### Net spin moment per atom across films with (100) faces that contain palladium: locating a target value

Which of 12 films with (100) faces that contain palladium reaches a net spin moment per atom of 1.38 μB, to within 0.04 μB? Candidates are calculated in turn with PBEsol in VASP 6.6.1.

Earlier calculations provide the mean nearest-neighbour distance of all candidates, as summarized below.

\begin{tabular}{lrrr}
\hline
candidate & crystal structure & film & mean nearest-neighbour distance (Å) \\
\hline
Ni4Pd(100) & C2/m & 10.8 Å & 2.408 \\
Co6Pd(100) & C2/m & 3.9 Å & 2.326 \\
VPd3(100) & I4/mmm & 5.7 Å & 2.637 \\
CoPd(100) & Pmmn & 9.2 Å & 2.433 \\
Ni2Pd(100) & Immm & 6.5 Å & 2.439 \\
Co2Pd(100) & Immm & 6.5 Å & 2.406 \\
Ni3Pd2Pt(100) & – & 13 Å, Pt at the surface & 2.516 \\
NiPd(100) & C2/m & 17.1 Å & 2.505 \\
Ni3AuPd2(100) & – & 13 Å, Au at the surface & 2.509 \\
Ni5Pd2(100) & C2/m & 8.0 Å & 2.448 \\
Co3Pd2Ir(100) & – & 8 Å, Ir at the surface & 2.429 \\
FeCo2Pd2(100) & C2/m & 10.9 Å & 2.456 \\
\hline
\end{tabular}

For films with (100) faces that contain palladium, earlier results link a larger mean nearest-neighbour distance with a smaller net spin moment per atom in most cases, which indicates where to look next.

The search opens with Ni3Pd2Pt(100), at 0.55 μB.

This is too low, so a crystal with a smaller mean nearest-neighbour distance is next: Ni4Pd(100), with 2.408 Å. It gives 0.61 μB.

The value is too low, which points to a smaller mean nearest-neighbour distance. The next candidate, Co6Pd(100) at 2.326 Å, gives 1.61 μB.

A value that is too high calls for a larger mean nearest-neighbour distance, so Co2Pd(100), whose mean nearest-neighbour distance is 2.406 Å, is calculated next, giving 1.37 μB.

Co2Pd(100) meets the target with 1.37 μB, after four runs.